Which pressure gives Co4Si3Ge (R3) a minimum optical phonon frequency of 179 cm⁻¹, within 1 cm⁻¹? We answer this with PET-OMAD-S calculations in UPET 0.3.1. The answer has to come from a fixed set of settings, because runs are possible only at 0, 1.5, 3 and 4.5 GPa.

The first run, at 0 GPa, gives 172 cm⁻¹. Our first choice is the setting at one end of the range, and the result is too low. Only one side is left to search. We continue with 1.5 GPa, which gives 175 cm⁻¹. A linear estimate from the last two runs points to about 3.5 GPa. We run at 3 GPa, the closest setting we have, and get 179 cm⁻¹. We are now within the tolerance, so no further run is needed. The search takes three runs in total.